Searching crystals that contain tellurium for a chosen mean nearest-neighbour distance

Which of 10 crystals that contain tellurium has a mean nearest-neighbour distance of 2.52 Å, within 0.01 Å? We calculate the mean nearest-neighbour distance one candidate at a time with MACE-MPA-0 in MACE 0.3.16.

We start from the known mean atomic mass of all candidates:

```
candidate           mean atomic mass (u)
ZnBeTe2 (P3m1)                        82
GeTe2O6 (P2_1/c)                      47
CuBiTeO (P4/nmm)                     104
CdHg3Te2S2 (Cmm2)                    129
Sn4PbTe4S (I4/mmm)                   122
GaAgTe2 (R3m)                        108
MnHg5Te4Se2 (Cm)                     144
Zn6Te5S (P31m)                        89
MgZn2CdTe4 (P3m1)                     97
Zn3Cd2Te3Se2 (R3m)                    96
```

Earlier results for crystals that contain tellurium show that those with a higher mean atomic mass mostly have a larger mean nearest-neighbour distance. We use this to guide the choice. We start with GaAgTe2, which gives 2.68 Å. Since the value is too high, we choose Zn3Cd2Te3Se2, with a lower mean atomic mass of 96 u, and obtain 2.63 Å. The result exceeds the target. Next comes Zn6Te5S, whose mean atomic mass is lower at 89 u, and it yields 2.55 Å. A linear estimate from the last two results suggests a mean atomic mass of roughly 86 u. The closest remaining candidate is ZnBeTe2 (82 u), which yields 2.52 Å. With this the target 2.52 Å is reached, and this crystal is our answer. The search uses four runs.